Finding the pressure at which MgCu3O4 (P-43m) reaches a target mean nearest-neighbour distance

We sought the pressure at which the mean nearest-neighbour distance of MgCu3O4 (P-43m) reaches 1.9212 Å, within 0.0030 Å, using PBE calculations in VASP. Within this study, runs can be made at 0, 4, 8 and 12 GPa and at no other setting.

Our initial setting of 0 GPa gives 1.9739 Å. At this stage the result was too high. It is known that pressure usually brings the atoms closer together, so 4 GPa was chosen next, giving 1.9546 Å.

From a straight line through the two most recent points, the target lies at roughly 10.9 GPa. At 12 GPa, the closest setting available, we obtain 1.9225 Å. This lies within the tolerance, and the search for 1.9212 Å ended after three runs.